**Reaching a chosen mean nearest-neighbour distance in Pt (fcc) by adjusting the strain along [110] under uniaxial stress**

This work finds, by AM05+SOC calculations with VASP, the strain along [110] under uniaxial stress for which the mean nearest-neighbour distance of Pt (fcc) equals 2.7418 Å to within 0.0010 Å. We considered exclusively the values 0, +1.5, +3 and +4.5 %.

At 0 %, the initial calculation yields 2.7657 Å. Starting from the outermost setting produced a result that was too high. This leaves one side of the range, and +3 % is tried next, giving 2.7455 Å.

Further along, at +4.5 %, the result is 2.7387 Å. The search ends without a match. Results for +3 % and +4.5 %, which are adjacent settings, bracket the target of 2.7418 Å, but both fall outside the tolerance. Of the two, +4.5 % comes closest at 2.7387 Å. Linear interpolation places the target near +3.8 %.